The task is to find the biaxial strain in the (10-10) plane for which the volume per atom of BaZnCO3F2 (P6_3/m) equals 12.274 Å³, allowing 0.040 Å³. Runs are done with PBEsol in Quantum ESPRESSO. Calculations are limited to the settings -3, -1.5, 0, +1.5 and +3 %.

First run at 0 %: 12.376 Å³. −3 % next, because the value is too high and stretching a crystal usually gives it more volume. Result: 11.957 Å³. The target lies between the results at −3 % and 0 %, so next run at −1.5 %, between the two: 12.157 Å³. Neither −1.5 % nor 0 % is within tolerance, though the target (12.274 Å³) lies between their results and the two are neighbouring settings. The closer of the two is 0 %, with 12.376 Å³. By straight-line interpolation the target would be reached near −0.7 %.